## Looking for the biaxial strain in the (0001) plane that gives BaSr2Ti3O9 (P-3m1) the wanted mean nearest-neighbour distance

At which biaxial strain in the (0001) plane does the mean nearest-neighbour distance of BaSr2Ti3O9 (P-3m1) come to 2.1240 Å, give or take 0.0007 Å? We answer this with r2SCAN runs in VASP. The available settings are limited to -0.5, 0, +0.5 and +1 %, and the answer must be sought among these.

The first run, at 0 %, gives 2.1288 Å.

The value so far is too high. Since stretching a crystal usually moves its atoms apart, the next run uses -0.5 %, which gives 2.1243 Å.

This falls within the tolerance of the target, and the search ends after two runs.